**Setting the mean nearest-neighbour distance of ZnO (wurtzite) by adjustment of the share of O replaced by S**

At what share of O replaced by S does the mean nearest-neighbour distance of ZnO (wurtzite) come to 2.081 Å, within a tolerance of 0.020 Å? This is settled by calculations at the MACE-MPA-0 level in MACE. Calculations are, however, available only at 0, 25, 50, 75 and 100 %, so the answer must be drawn from these settings alone.

Starting at 25 %, one obtains 2.042 Å. This is too low, and a single run does not show in which direction to proceed, so a second run is made at 75 %. It gives 2.214 Å. Between 25 % and 75 % the target must be crossed, and so 50 % is chosen next. The result is 2.089 Å. This agrees with the target of 2.081 Å to within the tolerance, and the search ends after three runs.

For reference, every run is gathered in the following table, arranged in the order in which it was made.

| share replaced (%) | mean nearest-neighbour distance (Å) |
|---|---|
| 25 | 2.042 |
| 75 | 2.214 |
| 50 | 2.089 |